We seek the biaxial strain in the (001) plane that brings the band gap of Zr3HfO8 (Amm2) to 4.150 eV. The tolerance is 0.010 eV. Calculations use PBEsol in VASP. Calculations are available only at -1.5, -0.75, 0, +0.75 and +1.5 %.

Run one uses 0 % and gives 4.076 eV. Too low so far. With one run, the way is unclear. We test -0.75 %, which gives 4.123 eV. A straight line through the last two points meets the target near -1.18 %. We take -1.5 %, the nearest setting, which gives 4.153 eV. The target is reached within the tolerance. In total, three runs were made.